The task: find the biaxial strain in the (010) plane at which ZrSi2O6 (C222) has a volume per atom of 17.81 Å³, to within 0.03 Å³. We compute with PBE in Quantum ESPRESSO. Only 0, +1.5, +3 and +4.5 % are available as settings for the runs.

The first run, at 0 %, gives 17.44 Å³. We know that stretching a crystal usually gives it more volume. With the current value too low, this points to +1.5 %, which yields 17.64 Å³. A linear estimate puts the target at about +2.8 %. The closest available setting is +3 %, which yields 17.82 Å³. That is close enough to the target 17.81 Å³, and the search ends. It takes three runs in total.